## Tuning the lattice parameter b of W3MoSe4S4 (Pm) by share of Se replaced by Te

Question: at which share of Se replaced by Te does the lattice parameter b of W3MoSe4S4 (Pm) come to 3.346 Å, within 0.006 Å? I answer it with rev-vdW-DF2 calculations in VASP. Runs are possible at 0, 25, 50, 75 and 100 % only.

I begin with 50 % and get 3.290 Å. Below the target. To find the direction, I add a run at 0 %. It gives 3.234 Å. From a straight line through the last two runs: about 100 %. Next run at 100 %, the closest I can use. Result: 3.347 Å. That meets the target of 3.346 Å, and I end the search.

Below are all runs, in the order in which I ran them.

| share replaced (%) | b (Å) |
|---|---|
| 50 | 3.290 |
| 0 | 3.234 |
| 100 | 3.347 |